For SiS2 (I-42d), I'm looking for the biaxial strain in the (001) plane that gives a band gap of 2.59 eV ± 0.01 eV, using PBEsol in GPAW. The runs are limited to the following settings: -4.5, -3, -1.5 and 0 %.

At 0 % the result is 2.86 eV. First run: an extreme setting, and the value is too high. There is nothing further out in that direction, so the search moves the other way. -1.5 % gives 2.76 eV. The last two runs, joined by a straight line, hit the target at roughly -4.0 %. -4.5 % is the nearest setting I can use, and it gives 2.59 eV. That meets the target of 2.59 eV within the tolerance. The search is finished.